**Screening crystals that contain cobalt for a target Debye temperature**

Problem: which of 10 crystals that contain cobalt has a Debye temperature of 423 K, to within 9 K? We calculate the Debye temperature with PET-OMat-S in UPET 0.3.1, one candidate at a time. From earlier calculations we have the following values of volume per atom for the candidates.

| candidate | structure | volume per atom (Å³) |
|---|---|---|
| CoH | rock salt | 6.32 |
| CdCo3O4 | P3m1 | 13.42 |
| Co2PtRh | Cmmm | 13.01 |
| CoNiSn2 | P4/mmm | 15.96 |
| Co7W3Mo3 | R3m | 12.74 |
| CoNi4Cu5 | P-6m2 | 11.23 |
| CoRh | P2/m | 12.62 |
| CoNiPt2Ge4 | Pm | 15.19 |
| Mn5Fe4Co6Ni | Fmmm | 10.95 |
| CoNi4Pt3Si8 | Pm | 13.36 |

For crystals that contain cobalt, earlier results suggest a simple rule: a larger volume per atom usually means a lower Debye temperature. We let this rule steer the search. The first candidate is CoNiPt2Ge4, and its Debye temperature comes out as 308 K. As the value falls short of the target, the next candidate is chosen with a smaller volume per atom. This is CoNi4Pt3Si8 (13.36 Å³), which yields 390 K. Drawing a straight line through the last two results, we expect the target at a volume per atom of roughly 12.62 Å³. We take CoRh (12.62 Å³) and obtain 425 K. So this is the crystal we were looking for.